The task for Ni2PdPtSi4 (Pm) is to find the biaxial strain in the (100) plane that brings its mean nearest-neighbour distance to 2.350 Å, within 0.002 Å, using PBE calculations in VASP. We can run at -2, -1, 0, +1 and +2 %, with nothing in between.

The search starts at 0 %, which gives 2.342 Å. With the value too low and the fact that stretching a crystal usually moves its atoms apart, +1 % is the next setting to run. It yields 2.351 Å. That is within tolerance, so the search stops here.